This section looks for the strain along [0001] under uniaxial stress at which the c-axis lattice thermal conductivity at 300 K of GaAlAs2 (P3m1) comes to 24.1 W/(m K) (to within 0.1 W/(m K)). The calculations use PET-OMAD-S in UPET. Runs are possible at 0, +1.2, +2.4 and +3.6 % and at no other settings.

We begin at 0 %, which gives 25.6 W/(m K). With the first setting already at the limit of the range and its result too high, every remaining candidate lies on one side. Next in line is +2.4 %, with a result of 24.2 W/(m K). The result falls within the tolerance, so no further runs are needed. In all, two runs were made.